**Minimum direct gap of BaF2 (fluorite) as a function of biaxial strain in the (110) plane**

The question is: what biaxial strain in the (110) plane brings the minimum direct gap of BaF2 (fluorite) to 6.73 eV, to within 0.01 eV? The calculations use PBE in VASP 6.6.1. Runs can be done at -3, -2, -1 and 0 %, and at no other setting.

We start at 0 %. The result is 6.65 eV. The result of the first run, made at the edge of the range of settings, was below the target. This leaves settings on one side only. Of these, -2 % is run next, with the result 6.71 eV. A straight line through the last two runs reaches the target at about -2.7 %. The nearest available setting is -3 %, and it gives 6.73 eV. The result meets the target of 6.73 eV within the tolerance. The search stops here.